Here is how I searched 13 crystals of two elements for a transverse speed of sound of 3.54 km/s, to within 0.20 km/s. Each candidate was calculated separately with PBEsol in VASP.

For each candidate, the mean nearest-neighbour distance is known from calculations done before:

```
candidate    structure  mean nearest-neighbour distance (Å)
Ta2Mo            P-3m1                               2.7533
PdGe2         fluorite                               2.5909
LuPd         CsCl type                               2.9377
SiO2          P4_32_12                               1.6200
LiAg3       Cu3Au type                               2.8238
NiSn            P6/mmm                               2.6079
Pt3Re           I4/mmm                               2.7314
SiC          NiAs type                               2.0294
ScAg4             I4/m                               2.8815
SiC        zinc blende                               1.8876
Ta3Au            Pm-3n                               2.6646
Sn3N4            Fd-3m                               2.1225
YPb3        Cu3Au type                               3.3990
```

Among crystals of two elements, a larger mean nearest-neighbour distance has mostly gone with a lower transverse speed of sound in earlier results. I let that steer which candidate to try.

For LuPd, my first calculation, I got 1.87 km/s.

Too low. Next I took PdGe2, whose mean nearest-neighbour distance is smaller (2.5909 Å), and got 0.97 km/s.

This didn't follow the rule: PdGe2 took me further from the target. Evidently mean nearest-neighbour distance doesn't decide everything, so I continued. As the last result was too low, the search moved to a smaller mean nearest-neighbour distance and took SiC (NiAs type) (2.0294 Å), giving 6.63 km/s.

Following a straight line through the last two results, the target lies at a mean nearest-neighbour distance of about 2.3359 Å. The nearest crystal left is Sn3N4 (2.1225 Å), and its result was 3.65 km/s.

So this is the crystal I was looking for, and I stopped after four runs.